# Finding a suitable minimum direct gap among crystals of space group I-4m2

Here the question is which of 12 crystals of space group I-4m2 reaches a minimum direct gap of 2.87 eV, within 0.10 eV. The candidates are calculated with r2SCAN in GPAW, one at a time. Before these calculations, the structures had been relaxed with another method, PBEsol.

The mean atomic mass is already known for every candidate and is listed in the table below.

| candidate | mean atomic mass (u) |
|---|---|
| CaLiGaP2 | 35.74 |
| Al2GaN3 | 27.62 |
| AlGa2Sb3 | 88.62 |
| Zn2CdSeS2 | 64.38 |
| GaIn2P3 | 65.38 |
| YTaO4 | 55.64 |
| Al2BN3 | 17.80 |
| LaNbSi2O8 | 34.66 |
| Al3SbP2 | 44.11 |
| Ga2InP3 | 57.86 |
| Cd3Te2S | 104.08 |
| LaTaSi2O8 | 42.00 |

Among crystals of space group I-4m2, earlier results show a general pattern: where the mean atomic mass is higher, the minimum direct gap is mostly smaller. This helps guide the search.

1. The first candidate is Al2GaN3, with a minimum direct gap of 3.89 eV.
2. Too high. Al3SbP2, with a higher mean atomic mass of 44.11 u, comes next. It yields 1.52 eV.
3. Joining the last two results with a straight line points to a mean atomic mass near 34.72 u. The closest remaining candidate is LaNbSi2O8, at 34.66 u, which yields 2.82 eV.

That is close enough to 2.87 eV, and the search ends with this crystal.